Which of 12 crystals that contain barium had an elastic constant C44 of 13.57 GPa, within 3.00 GPa? The elastic constant C44 was calculated for one candidate at a time with PBEsol in Quantum ESPRESSO 7.5. Earlier calculations had already given the mean nearest-neighbour distance of each candidate, as listed below.

```
candidate           mean nearest-neighbour distance (Å)
BaClF (P4/nmm)                                   2.8150
Ba2ZrSnO6 (P4/mmm)                               2.2402
BaICl (P4/nmm)                                   3.2390
BaAl2Te4 (I422)                                  2.7670
BaSi2 (CdI2 type)                                2.6971
BaAl2C2 (P-3m1)                                  2.2689
BaAuSb (P6_3/mmc)                                3.0251
BaSb2O6 (P-31m)                                  2.0893
Ba3PbO (Pm-3m)                                   2.9405
BaBrF (P4/nmm)                                   2.8894
BaIF (P4/nmm)                                    2.9686
Ba2TiSnO6 (Fm-3m)                                2.1624
```

Earlier results for crystals that contain barium showed that those with a larger mean nearest-neighbour distance mostly had a lower elastic constant C44, and this guided the choice.

The first candidate was BaBrF, with an elastic constant C44 of 19.83 GPa. That was too high, so the next candidate had a larger mean nearest-neighbour distance: BaIF, with 2.9686 Å. It gave 21.40 GPa. BaIF went against the rule of thumb and moved the result away from the target. Other factors besides the mean nearest-neighbour distance were at work, and the search continued. With the result too high, the next pick was BaAuSb, whose mean nearest-neighbour distance was larger at 3.0251 Å. It gave 25.16 GPa. The value for BaAuSb ended up further from the target, so the mean nearest-neighbour distance evidently did not settle everything. The search proceeded. Since the value was above the target, BaICl was tried next, with a larger mean nearest-neighbour distance of 3.2390 Å. The result was 12.75 GPa. This was the crystal in question, since its value lay within the tolerance of the target.